Finding the uniaxial strain along z that gives Ag2O (Pn-3m) its wanted shortest interatomic distance

The task: find the uniaxial strain along z that gives Ag2O (Pn-3m) a shortest interatomic distance of 2.059 Å, within 0.001 Å. We use PBEsol in the unnamed plane-wave code. Only the settings 0, +0.6, +1.2, +1.8, +2.4 and +3 % are available for a run, and the search stays within them.

We start at +0.6 % and obtain 2.042 Å.
At this point the value is too low. The next run uses +1.8 %, because stretching a crystal usually moves its atoms apart, and it gives 2.050 Å.
Drawing a straight line through the last two results, we expect the target at about +3.15 %. The closest setting we can use is +3 %, which yields 2.059 Å.
That is close enough to the target of 2.059 Å, and the search ends here.